The task is to find the biaxial strain in the (001) plane that brings the mean nearest-neighbour distance of Mg2TeSe (I-42d) to 2.6196 Å, within 0.0010 Å. Each run uses PBEsol in the unnamed code. Runs are possible at -2.4, -1.2, 0, +1.2 and +2.4 % only.

A first run at 0 % returns 2.6321 Å. The current value is too high. It is known that stretching a crystal usually moves its atoms apart. This points the search to −2.4 %, and the run there gives 2.6200 Å. This result is close enough to 2.6196 Å, and the search ends after two runs.